The goal is a maximum zone-centre phonon frequency without LO shift of 216.74 cm⁻¹, within 0.40 cm⁻¹, for GaSb (zinc blende), and the setting we vary is the biaxial strain in the (001) plane. All runs use PBEsol in GPAW 26.7.0. The calculations can only be carried out at 0, +1, +2 and +3 %, so the answer has to come from among these settings.

The first run, at 0 %, gives 222.89 cm⁻¹. Since the extreme setting we began with gave a value that was too high, the search could only proceed in one direction. Running +1 % next gave 219.80 cm⁻¹. From a straight line through the previous two points, the target should lie at roughly +2.0 %. Running at the nearest setting, +2 %, gives 216.72 cm⁻¹. This is within the tolerance, so +2 % is the answer, with a value of 216.72 cm⁻¹.